The question is which pressure gives WMoO6 (P4/mmm) a lattice parameter c of 7.555 Å, within 0.006 Å. Runs at several settings with PET-OMAD-S in UPET 0.3.1 answer it. For reference, the available settings are 0, 3, 6 and 12 GPa, and no others.

The first run, at 0 GPa, gives 7.599 Å. The value so far is too high. Since pressure usually shortens the lattice parameters, the next run moves to 3 GPa, which gives 7.566 Å. Since the change was in the right direction but too small, we continue to 6 GPa, which yields 7.535 Å. Neither 3 GPa nor 6 GPa gives a result within the tolerance, although the target of 7.555 Å lies between them and they are neighbours. The closer of the two is 3 GPa, at 7.566 Å. Linear interpolation puts the target at about 4.1 GPa.